On the choice of biaxial strain in the (001) plane for a specified volume per atom in GaInO3 (C2/m)

Calculations with PBEsol, carried out in VASP, are used to find the biaxial strain in the (001) plane at which GaInO3 (C2/m) has a volume per atom of 12.616 Å³, to within 0.050 Å³. At settings other than -3, -1.5, 0, +1.5 and +3 %, no runs could be done.

The first run, at 0 %, gives 12.383 Å³.

It is known that stretching a crystal usually gives it more volume. With the current value too low, the search therefore moves to +3 %, where the result is 12.887 Å³.

By a linear estimate based on the last two runs, the target lies at about +1.4 %. The next run is therefore at +1.5 %, with the result 12.629 Å³.

Since this value satisfies the tolerance, the search terminates after three runs.